For a set of 11 crystals that contain tin, the task is to find one with a mean nearest-neighbour distance of 2.057 Å, within 0.030 Å. Candidates are calculated one by one with r2SCAN in VASP 6.6.1. The mean atomic mass is already known for each candidate and is listed in the table below.

```
candidate            mean atomic mass (u)
MnCr3GaSn (P4mm)                    66.56
Sr3Hf2SnO9 (P4/mmm)                 58.84
Au2Pd2SnSb (Pmm2)                  141.21
Zn5SnTe6 (P3m1)                    100.93
Mg2ZrSnO6 (Fm-3m)                   35.45
Cd3SnTe2Se2 (C2/m)                 108.64
In2CuAuSn4 (P-3m1)                 120.62
HfSn3O8 (Pmmm)                      55.22
SnTe2O6 (Pa-3)                      52.21
Ba3HfSn2O9 (P-3m1)                  64.79
Cu2SnS3 (Imm2)                      57.00
```

Among crystals that contain tin, a higher mean atomic mass has mostly come with a larger mean nearest-neighbour distance in earlier results. The search used this to decide which candidate to try.

The first candidate is SnTe2O6, and its mean nearest-neighbour distance comes out as 1.893 Å. This is too low, so a crystal with a higher mean atomic mass is next: MnCr3GaSn, whose mean atomic mass is 66.56 u. It gives 2.485 Å. From a straight line through the last two results, the target should lie at a mean atomic mass of about 56.19 u. Cu2SnS3, at 57.00 u, is the nearest of those left and gives 2.317 Å. The value lies above the target. The next candidate, HfSn3O8, has a lower mean atomic mass of 55.22 u and gives 2.068 Å. This crystal is therefore the one the search was looking for.